Searching among crystals that contain oxygen for a chosen elastic constant C11

Which of 10 crystals that contain oxygen has an elastic constant C11 of 203.0 GPa, within 10.0 GPa? Calculations with MACE-MPA-0 in MACE 0.3.16, one candidate at a time, can find out.

As a starting point, here is the formation energy of each candidate from earlier calculations.

```
candidate   structure  formation energy (eV/atom)
MgZnO2            R3m                       -2.16
MgSeO             R3m                       -1.32
RbKNb2O6         P4mm                       -2.56
ZnCdSi2O6          R3                       -2.19
SnO2            I-42d                       -1.49
AlGaHgO4          R3m                       -1.76
Ba3ZnP2O       P4/mmm                       -1.28
BaSrTiPbO6      F-43m                       -2.52
ScZn2Al3O8       R-3m                       -2.80
Al2In2S3O3         R3                       -1.34
```

Guided by earlier results for crystals that contain oxygen, the search relies on the finding that those with a higher formation energy mostly show a lower elastic constant C11.

1. First up is BaSrTiPbO6, with a result of 239.8 GPa.
2. Above the target, then. Next in line is ZnCdSi2O6, chosen for its higher formation energy of -2.19 eV/atom, and it gives 337.2 GPa.
3. Here ZnCdSi2O6 goes the wrong way, which shows that formation energy is not the whole story. The search continues. Since the value is above the target, Al2In2S3O3 follows, its formation energy of -1.34 eV/atom being higher. It returns 158.9 GPa.
4. Going by a straight line through the last two results, the target should sit at a formation energy of about -1.55 eV/atom. Next comes SnO2 (-1.49 eV/atom), giving 43.9 GPa.
5. Against expectation, SnO2 lands further from the target. Clearly formation energy alone does not decide the outcome, and the search continues. To bring the value up, a crystal with a lower formation energy is chosen: MgZnO2, at -2.16 eV/atom. It gives 205.4 GPa.

That matches the target of 203.0 GPa, so this crystal is the one sought.